**Identifying a candidate with the required phonon-limited electron mobility at 300 K among crystals that contain magnesium**

This section searches 10 crystals that contain magnesium for one with a phonon-limited electron mobility at 300 K of 429 cm²/(V s) within 8 cm²/(V s). Each candidate's phonon-limited electron mobility at 300 K is calculated in turn with r2SCAN, using VASP. The mobility also draws on other calculations: HSE06 bands from VASP, and GGA electron–phonon couplings from Quantum ESPRESSO.

The band gap of each candidate is known from earlier calculations and is listed below.

```
candidate  structure  band gap (eV)
MgGaInO4         R3m          2.726
BaMg2As2      I4/mmm          0.948
MgHgO2          R-3m          2.274
MgZn3O4         R-3m          2.230
Mg2TeS          R-3m          0.885
MgMoN2      P6_3/mmc          0.856
MgSnPbS3        P3m1          0.348
MgZrTlIr       F-43m          0.791
MgZrN2          R-3m          1.439
MgTe        wurtzite          3.159
```

The choice is guided by earlier results for crystals that contain magnesium, in which a larger band gap usually accompanies a higher phonon-limited electron mobility at 300 K.

The search starts with MgZrN2, which gives 278 cm²/(V s). Since the result is below the target, MgGaInO4 is chosen next for its larger band gap of 2.726 eV. Its result is 251 cm²/(V s). The rule of thumb fails for MgGaInO4, whose result lies further from the target, so the band gap cannot be all that matters. The search continues from here. With the value below the target, a candidate with a larger band gap is needed, and MgTe (3.159 eV) gives 425 cm²/(V s). The search stops at MgTe, whose value of 425 cm²/(V s) meets the target of 429 cm²/(V s). In all, three runs were needed.